The aim was to find the biaxial strain in the (0001) plane at which the volume per atom of Ge2As2Te4S (R3m) reached 26.98 Å³ within 0.04 Å³. This was determined from rev-vdW-DF2 calculations in VASP 6.6.1. The grid of settings comprised -1, 0, +1 and +2 % only.

The initial setting was -1 %, giving 26.40 Å³. Because stretching a crystal usually gives it more volume, and the result up to that point was too low, 0 % was chosen next. It gave 26.68 Å³. From the last two points, a linear estimate put the target at roughly +1.1 %. The closest setting, +1 %, was used next and gave 26.96 Å³. The value was within the tolerance, and the search was complete after three runs.